The search concerns 12 crystals of space group P3m1, and the goal is a minimum direct gap of 1.96 eV, within 0.20 eV. With PBE0 in PySCF, the candidates are calculated one at a time. Before these calculations, all structures were relaxed with PBE.

Each candidate's mean atomic mass is known beforehand and appears in the table below.

```json
[
  {"candidate": "ScAlN2", "mean atomic mass (u)": 25.0},
  {"candidate": "Cd2Hg2SeS3", "mean atomic mass (u)": 100.1},
  {"candidate": "YGaSb2", "mean atomic mass (u)": 100.5},
  {"candidate": "AlBN2", "mean atomic mass (u)": 16.5},
  {"candidate": "SiSnC2", "mean atomic mass (u)": 42.7},
  {"candidate": "ScInN2", "mean atomic mass (u)": 46.9},
  {"candidate": "InAlN2", "mean atomic mass (u)": 42.5},
  {"candidate": "Pb2TeSe", "mean atomic mass (u)": 155.2},
  {"candidate": "LiAgCl2", "mean atomic mass (u)": 46.4},
  {"candidate": "ScGaN2", "mean atomic mass (u)": 35.7},
  {"candidate": "ScBN2", "mean atomic mass (u)": 20.9},
  {"candidate": "Al3SbAsP", "mean atomic mass (u)": 51.4}
]
```

Within crystals of space group P3m1, earlier results show the minimum direct gap mostly falling as the mean atomic mass rises, so that a higher mean atomic mass points to a smaller minimum direct gap. This guides the selection. For ScGaN2, the first candidate, the calculation gives 3.88 eV. With the last value too high, Cd2Hg2SeS3 is taken next, as its mean atomic mass (100.1 u) is higher. The calculation yields 1.29 eV. Being too low, the value points to a lower mean atomic mass. Accordingly, ScInN2 (46.9 u) is calculated next, giving 2.95 eV. This is too high, so a crystal with a higher mean atomic mass comes next: Al3SbAsP, with 51.4 u. It gives 1.94 eV. Since this falls within the tolerance, the search is complete and this crystal is the answer.